At what biaxial strain in the (100) plane does the volume per atom of TiSi (Cmmm) come to 14.275 Å³, within 0.010 Å³? The runs below, done with PBEsol in GPAW, answer this. I should say that runs are possible at -0.5, 0, +0.5 and +1 % and at nothing in between.

The first run, at 0 %, gave 14.149 Å³. The value so far is too low. Since stretching a crystal usually gives it more volume, the next setting belongs on the side that corrects this, so I tried +1 %, which gives 14.277 Å³. That meets the target within the tolerance, so there was no need to go further. In all, the search used two runs.